We want to find the biaxial strain in the (001) plane at which PtGe (Pnma) has a volume per atom of 16.465 Å³, give or take 0.020 Å³. To find it, we run MACE-MPA-0 in MACE 0.3.16. Runs exist for -3.6, -2.4, -1.2 and 0 %. Those are the only settings we can pick from.

Starting at 0 %, the result is 16.775 Å³.

The value so far is too high. We know that stretching a crystal usually gives it more volume, so the next setting should lie on the side that corrects this. That points to −2.4 %, which gives 16.469 Å³.

So the result falls within the tolerance, and the search is finished after two runs.